The electron affinity of B2PN (P3m1) depends on the thickness of a film with (11-20) faces. We look for the thickness of a film with (11-20) faces that gives 4.511 eV, within 0.070 eV. For this we run optB88-vdW calculations in CP2K. The crystal structures were relaxed beforehand with PBE. The runs are limited to 4.3, 5.8, 7.2 and 8.7 Å.

The first run is at 4.3 Å. It gives 5.335 eV. The first run was made at an extreme setting. Its result was too high. That leaves only the settings on one side. The next choice is 5.8 Å, which gives 4.519 eV. The tolerance is met. The search took two runs in total.